### On the choice of share of Sb replaced by Te for a specified lattice parameter c in Al3GaIn2Sb6 (Cm)

The target is a lattice parameter c of 12.6568 Å for Al3GaIn2Sb6 (Cm), with a tolerance of 0.0030 Å. The share of Sb replaced by Te is varied between runs, each calculated with r2SCAN in VASP 6.6.1. At settings other than 0, 5.56, 8.33 and 16.67 %, no runs could be done.

A first run is made at 16.67 %. It gives 12.7536 Å.
The value from the first run is too high, and that run used the extreme setting. Accordingly, the search continues on the one remaining side with 5.56 %, which gives 12.6514 Å.
The runs at 5.56 % and 16.67 % lie on either side of the target, and 8.33 % is chosen between them. The calculation gives 12.6585 Å.
This lies within the tolerance, and the search ends after three runs.
By interpolation between the runs, the setting that gives exactly 12.6568 Å is about 7.67 %.